Among 12 crystals that contain antimony, one is sought whose Young's modulus equals 26 GPa, to within 6 GPa. Candidates are calculated one after another with PET-OMat-S, using UPET 0.3.1. The table below lists the mean nearest-neighbour distance of every candidate, taken from earlier calculations.

| candidate | structure | mean nearest-neighbour distance (Å) |
|---|---|---|
| FeCoSb2PS | Pm | 2.349 |
| In4SbAsP2 | Amm2 | 2.642 |
| K4Sb3 | Cmcm | 3.313 |
| TaSbS2 | P-6m2 | 2.565 |
| AlNi2SbO6 | R3 | 1.963 |
| AlGaIn4Sb4As2 | Cm | 2.652 |
| ZnSiSbAs | C2 | 2.487 |
| Al2Ga3Bi2Sb3 | R3m | 2.715 |
| In6SbAsP2N2 | P3m1 | 2.415 |
| AgSbS2 | R3m | 2.585 |
| Mn2CoPdSb2 | R3m | 2.539 |
| Ga5InSb3P3 | Pm | 2.480 |

Prior results for crystals that contain antimony suggest that the Young's modulus is mostly lower where the mean nearest-neighbour distance is larger, and the search makes use of this relation.

1. The first candidate is Al2Ga3Bi2Sb3, and its Young's modulus comes out at 62 GPa.
2. Since the value exceeds the target, the search turns to a crystal with a larger mean nearest-neighbour distance, namely K4Sb3 (3.313 Å). The result is 22 GPa.

This crystal thus satisfies the condition of the search, which ends here.